At which biaxial strain in the (0001) plane does the band gap of GaIn3O6 (R3) come to 1.455 eV, within 0.010 eV? Calculations with PBEsol in Quantum ESPRESSO answer this. No values are stored for settings other than -3, -2, -1 and 0 %.

The first run, at -2 %, gives 1.480 eV. The value is above the target. With only one run, the direction is not yet known, so -1 % is tried next and gives 1.421 eV. Although the target of 1.455 eV lies between the results for -2 % and -1 %, no available setting reaches it within the tolerance. These two settings are neighbours. The closest result belongs to -2 %, at 1.480 eV, and interpolating linearly gives about -1.6 % for the target.